Minimum optical phonon frequency of WS2 (single layer) as a function of biaxial strain in its plane

This search looks for the biaxial strain in its plane at which the minimum optical phonon frequency of WS2 (single layer) comes to 290.81 cm⁻¹, to within 0.60 cm⁻¹. r2SCAN calculations, run in GPAW 26.7.0. The grid of settings is fixed at 0, +1, +2 and +3 %, so every run has to use one of these.

The first calculation, at 0 %, returns 293.83 cm⁻¹. Starting at an end of the range gave a value that was too high. That leaves settings on one side only. The next run uses +2 % and gives 286.74 cm⁻¹. Drawing a line through the last two results gives about +0.9 %. At +1 % the result is 290.44 cm⁻¹. This result is close enough to 290.81 cm⁻¹, and the search ends.